Finding a wanted formation energy among crystals that contain zirconium

Using UPET 0.3.1 with PET-OMat-S, we go through 13 crystals that contain zirconium, one at a time, to find a formation energy of -0.85 eV/atom within 0.07 eV/atom.

The table below lists the mean nearest-neighbour distance for every candidate, taken from earlier calculations.

| candidate | structure | mean nearest-neighbour distance (Å) |
|---|---|---|
| ZrHfN | Pmn2_1 | 2.2459 |
| Zr2NiPt | P4/mmm | 2.8237 |
| ZrHfTiN3 | Imm2 | 2.2111 |
| Mg2ZrHfS6 | R3 | 2.5303 |
| ZrHf7Si8 | C2 | 2.5756 |
| ZrTi2C3 | I4/mmm | 2.1502 |
| ZrVZn | Imma | 2.6592 |
| ZrSn3S8 | R-3m | 2.5991 |
| ZrTa2C3 | I4/mmm | 2.2416 |
| ZrSiGe4Sn2 | Pm | 2.5718 |
| ZrHf2TiN4 | I4/mmm | 2.2259 |
| ZrHf2TiVN5 | Imm2 | 2.1747 |
| ZrPdSi4 | Amm2 | 2.6155 |

For crystals that contain zirconium, earlier results suggest a simple guide: a larger mean nearest-neighbour distance usually comes with a higher formation energy.

First up is Zr2NiPt. Its formation energy is -0.64 eV/atom.

With the result above the target, the next choice is ZrVZn, which has a smaller mean nearest-neighbour distance of 2.6592 Å. Its result is -0.10 eV/atom.

This time the rule of thumb fails: ZrVZn takes us further from the target, which shows that the mean nearest-neighbour distance alone does not decide the outcome. We continue. Since the result is above the target, we pick a crystal with a smaller mean nearest-neighbour distance, namely Mg2ZrHfS6 (2.5303 Å). It gives -1.47 eV/atom.

A straight line through the last two results puts the target at a mean nearest-neighbour distance of about 2.5886 Å. Of the crystals left, ZrSn3S8 comes nearest, at 2.5991 Å, and gives -0.63 eV/atom.

The last two results, joined by a straight line, call for a mean nearest-neighbour distance of about 2.5811 Å. We take ZrHf7Si8, the nearest remaining match at 2.5756 Å, and get -0.83 eV/atom.

This crystal is the one we were looking for, and the search stops here.